Which of 12 crystals that contain barium has a transverse speed of sound of 2.2 km/s, within 0.1 km/s? To answer this, the transverse speed of sound is calculated with rev-vdW-DF2 in CP2K for one candidate after another. The following table gives the mean atomic mass of every candidate. These values are known beforehand.

| candidate | structure | mean atomic mass (u) |
|---|---|---|
| BaMg2Sb2 | P-3m1 | 85.89 |
| BaSe3 | Cmcm | 93.56 |
| BaGeO3 | cubic perovskite | 51.59 |
| BaSe3 | P4/mbm | 93.56 |
| BaTe | rock salt | 132.47 |
| K3BaSe2Br | P4/mmm | 70.35 |
| BaPd2P2 | I4/mmm | 82.42 |
| K3BaSe2Cl | P4/mmm | 64.00 |
| BaLiSb | P-6m2 | 88.68 |
| BaAl2 | cubic Laves | 63.76 |
| BaAl2Te4 | I422 | 100.24 |
| BaLiBi | P-6m2 | 117.75 |

For crystals that contain barium, earlier results indicate that the transverse speed of sound is mostly lower where the mean atomic mass is higher. The choice of candidates follows this trend. First, BaGeO3 is calculated, giving 4.0 km/s. The result is above the target. We therefore move to a crystal with a higher mean atomic mass, namely BaLiBi (117.75 u), which gives 1.8 km/s. A linear estimate puts the target at a mean atomic mass of about 105.72 u. Of the remaining crystals, BaAl2Te4 comes closest with 100.24 u, and its calculation gives 1.9 km/s. Since the value is too low, the next choice is BaLiSb, with a lower mean atomic mass of 88.68 u. The result is 2.2 km/s. That value is close enough to 2.2 km/s, so this crystal is the one sought, found after four runs.